# Searching crystals that contain caesium for a given transverse speed of sound

The aim is a crystal with a transverse speed of sound of 2.654 km/s, within 0.090 km/s, chosen from 14 crystals that contain caesium. Candidates are calculated one by one with LDA in GPAW 26.7.0.

The following table gives the mean atomic mass of the candidates, which is known beforehand.

```
candidate         structure  mean atomic mass (u)
CsSbO3     cubic perovskite                 60.53
CsBiS2                 R-3m                101.50
CsPbBr3    cubic perovskite                115.96
CsMg4As2P            P4/mmm                 51.37
CsLi3Br4              Pm-3m                 59.17
Cs2TeCl6              Fm-3m                 67.35
Cs2NaBiF6             Fm-3m                 61.18
CsPbCl3    cubic perovskite                 89.29
CsRbMgSe2             P-4m2                 80.12
Cs2NbSbO6             Fm-3m                 57.65
CsPbI3     cubic perovskite                144.16
CsLiSe               P4/nmm                 72.94
CsCaCl3    cubic perovskite                 55.87
Cs2NaFeF6             Fm-3m                 45.86
```

Among crystals that contain caesium, a higher mean atomic mass has mostly gone with a lower transverse speed of sound in earlier results, so I let that steer the search. My first choice is CsPbBr3, with a result of 1.376 km/s. The value falls short, so I look for a lower mean atomic mass and pick CsLiSe, at 72.94 u. Its result is 1.784 km/s. That is too low, so I turn to a crystal with a lower mean atomic mass: CsMg4As2P, at 51.37 u. It gives 2.592 km/s. The result lies within the tolerance of the target, which makes this the crystal I wanted.